The task is to find which of 12 crystals that contain mercury has a longitudinal speed of sound of 3.25 km/s, within 0.06 km/s. The longitudinal speed of sound is calculated for one candidate at a time with PBEsol in GPAW. The candidates and their mean nearest-neighbour distance, as obtained in earlier calculations, are as follows.

```
candidate    structure  mean nearest-neighbour distance (Å)
MgHg2Te2S         P3m1                                2.640
Hg4Te3S           Pmm2                                2.691
ZnCdHgS3          P3m1                                2.424
HgCdTe2         P4/mmm                                2.989
HgCdSe2          P-4m2                                2.639
HgS           wurtzite                                2.551
Zn3Hg3Se2S4       P3m1                                2.425
Hg2Ir           P4/mmm                                2.745
LiHg         CsCl type                                2.840
Cs2HgSnTe4       I-42m                                3.032
Hg2TeSe            R3m                                2.700
ZnHgS2             R3m                                2.375
```

Previous results for crystals that contain mercury point to an opposing tendency, namely that a larger mean nearest-neighbour distance mostly accompanies a lower longitudinal speed of sound. This informs the choice.

First, Hg2TeSe was calculated, giving 2.84 km/s. Too low. Following the rule of thumb, HgS was chosen next for its smaller mean nearest-neighbour distance of 2.551 Å, and it gave 3.26 km/s. The result matches the target of 3.25 km/s, so this is the crystal that was looked for. The search took two runs.